Finding a target longitudinal speed of sound among crystals with the zinc-blende structure

This section records a search among 9 crystals with the zinc-blende structure for one with a longitudinal speed of sound of 2.5 km/s, within 0.1 km/s. Each candidate was calculated in turn with PBEsol in Quantum ESPRESSO.

I start from the mean nearest-neighbour distances obtained in earlier calculations, which the table below gives for each candidate.

```
candidate  mean nearest-neighbour distance (Å)
GaAs                                    2.4519
TiN                                     1.9704
GaSb                                    2.6439
TaC                                     2.0741
GaP                                     2.3535
LiI                                     2.7410
ZnS                                     2.3170
CuBr                                    2.4163
GaN                                     1.9477
```

For crystals with the zinc-blende structure, earlier results indicate that a larger mean nearest-neighbour distance mostly goes with a smaller value of longitudinal speed of sound, and I chose the candidates with this in mind.

1. The first candidate is GaP, and its longitudinal speed of sound comes out as 6.2 km/s.
2. That is too high, so I turned next to a crystal with a larger mean nearest-neighbour distance: LiI, whose mean nearest-neighbour distance is 2.7410 Å. It gives 2.5 km/s.

This crystal meets the target of 2.5 km/s, and I ended the search here.